Which of 8 crystals of space group P4/mmm that contain oxygen reaches a density of states at the Fermi level of 0.35 states/eV per atom, within 0.01 states/eV per atom, is settled by calculation. With LDA in SIESTA, the candidates are treated one at a time. The structures used here are not relaxed with the present method but had been relaxed earlier with PBEsol. What we know in advance is the mean atomic mass of each candidate, shown in the table below.

```
candidate  mean atomic mass (u)
ZnCuO2                     40.2
BaSrV2O6                   42.3
ZnCdO2                     52.4
ZnFeO2                     38.3
Sr2ZrNbO6                  45.5
BaSrW2O6                   68.9
Sr2ZrRuO6                  46.4
BaSrTa2O6                  68.3
```

In earlier results for crystals of space group P4/mmm that contain oxygen, the crystals whose mean atomic mass is higher mostly have a density of states at the Fermi level that is lower. This trend guides the choice.

We begin with Sr2ZrNbO6 and obtain 0.20 states/eV per atom.

To bring the value up, we move to a lower mean atomic mass and take ZnCuO2, at 40.2 u. The calculation gives 0.35 states/eV per atom.

The result meets the target of 0.35 states/eV per atom within the tolerance, and this crystal is the one sought.